# The biaxial strain in the (110) plane required for a chosen Fermi velocity in LuH2 (fluorite)

At which biaxial strain in the (110) plane does the Fermi velocity of LuH2 (fluorite) come to 7.625 ×10⁵ m/s, to within 0.005 ×10⁵ m/s? We answer this question with r2SCAN+D3(BJ) calculations in VASP. Calculations are available only at the following settings: -0.75, 0, +0.75 and +1.5 %.

A first calculation at 0 % gives a value of 7.699 ×10⁵ m/s. Because the value is too high and its dependence on the setting is not yet known, a second run follows at −0.75 %. It gives 7.722 ×10⁵ m/s.

The value has moved the wrong way, so the next setting, +1.5 %, lies on the other side. It gives 7.627 ×10⁵ m/s. This agrees with the target within the tolerance, and the search concludes.